The target is a maximum zone-centre phonon frequency without LO shift of 1062.25 cm⁻¹, within 9.00 cm⁻¹, and the candidates are 12 crystals that contain oxygen. Calculations with rigid-ion Morse in LAMMPS are run for one of them at a time.

The table below gives the mean nearest-neighbour distance of the candidates, as found in earlier calculations.

```
candidate,structure,mean nearest-neighbour distance (Å)
ZrGeO4,P4/nbm,1.842
SrCaZr2O6,Amm2,2.198
ZnCr2O4,spinel,1.974
MgZnSiO4,I2_12_12_1,1.714
Ti2MnZnO6,R3,1.936
LiAlCo2O4,C2/m,1.969
TiO2,C222_1,1.783
Zn2Ni3O5,R-3m,2.090
Zn2SiO4,Pbam,1.860
ZrSnO4,Cmmm,2.058
TiSiO4,F-43m,1.639
Sr2MgSn2O7,P-42_1m,2.020
```

Earlier results for crystals that contain oxygen show that those with a larger mean nearest-neighbour distance mostly have a lower maximum zone-centre phonon frequency without LO shift, and this guides the choice.

The first candidate is ZnCr2O4, and its maximum zone-centre phonon frequency without LO shift comes out as 846.06 cm⁻¹.

Since the value is too low, we pick a candidate with a smaller mean nearest-neighbour distance. That is TiSiO4, at 1.639 Å, which yields 1058.20 cm⁻¹.

With this crystal the target of 1062.25 cm⁻¹ is met, and the search ends after two runs.